**Share of Zr replaced by Ti needed for a chosen lattice parameter a in ZrO2 (P4_2/nmc)**

The lattice parameter a of ZrO2 (P4_2/nmc) should come to 3.5090 Å, give or take 0.0100 Å. We vary the share of Zr replaced by Ti and compute the lattice parameter a with PET-MAD-S 1.6 in UPET. Calculations exist for 0, 25, 50, 75 and 100 % and for no other settings.

First run: 25 %, giving 3.5640 Å. That is too high. We need a second point to see the trend and choose 50 %. The result is 3.5069 Å.

That matches 3.5090 Å within the tolerance, and the search is done. Exactly 3.5090 Å would need about 49.1 %, by interpolation between runs.